Target: a mean nearest-neighbour distance of 1.9612 Å for Na2MoO4 (spinel), within 0.0006 Å. The biaxial strain in the (111) plane is varied, and each run is calculated with PBE in VASP. Results can be obtained for -1.5, -0.75, 0, +0.75 and +1.5 %, but not for intermediate or other settings.

We start at +1.5 % and obtain 1.9721 Å.

The current value is too high, and stretching a crystal usually moves its atoms apart. The search therefore moves to 0 %, which yields 1.9709 Å.

Continuing in the same direction, a run at -1.5 % gives 1.9610 Å.

This satisfies the target within tolerance, and the search ends.

An interpolation between runs gives about -1.470 % for exactly 1.9612 Å.